### The linear thermal expansion coefficient at 300 K of crystals of the CsCl type compared with a target value

A crystal with a linear thermal expansion coefficient at 300 K of 9 ×10⁻⁶/K, to within 1 ×10⁻⁶/K, is to be found among 10 crystals of the CsCl type. Each candidate is calculated in turn with PET-OMAD-S in UPET.

Values of the shear modulus from earlier calculations are given below for all candidates.

<table>
<tr><th>candidate</th><th>shear modulus (GPa)</th></tr>
<tr><td>YCu</td><td>33.67</td></tr>
<tr><td>BaCd</td><td>13.05</td></tr>
<tr><td>GaRh</td><td>62.34</td></tr>
<tr><td>InRh</td><td>31.84</td></tr>
<tr><td>ScCd</td><td>29.81</td></tr>
<tr><td>TiOs</td><td>119.25</td></tr>
<tr><td>LuAu</td><td>34.33</td></tr>
<tr><td>BePd</td><td>66.63</td></tr>
<tr><td>LuMg</td><td>23.55</td></tr>
<tr><td>AlOs</td><td>112.50</td></tr>
</table>

Earlier results for crystals of the CsCl type show that those with a higher shear modulus mostly have a smaller linear thermal expansion coefficient at 300 K. This was used to guide the choice of candidates.

First, GaRh is calculated, giving a linear thermal expansion coefficient at 300 K of 13 ×10⁻⁶/K. A crystal with a higher shear modulus is required, as the last value is too high. AlOs, whose shear modulus is 112.50 GPa, yields 7 ×10⁻⁶/K. The last value lies below the target. Moving to a lower shear modulus, BePd (66.63 GPa) is calculated, and 12 ×10⁻⁶/K is obtained. The search is concluded without a match. From the results obtained and the rule used to guide the search, the wanted crystal is expected to have a shear modulus between 66.63 GPa and 112.50 GPa, but none of the untried candidates falls within this interval. The closest value found was that of AlOs, 7 ×10⁻⁶/K.